Finding the pressure that gives Al4As2PN (R3m) the wanted mean nearest-neighbour distance

The task is to find the pressure at which the mean nearest-neighbour distance of Al4As2PN (R3m) reaches 2.202 Å, within 0.003 Å. We answer this with r2SCAN calculations in VASP. You can pick from 0, 3, 6 and 9 GPa, and no other settings are possible for the runs.

At 0 GPa, our first calculation gives 2.220 Å. It helps to remember that pressure usually brings the atoms closer together. Our value is too high, so 3 GPa is the next setting on the right side, and it gives 2.201 Å. That falls within the tolerance, so the search is finished.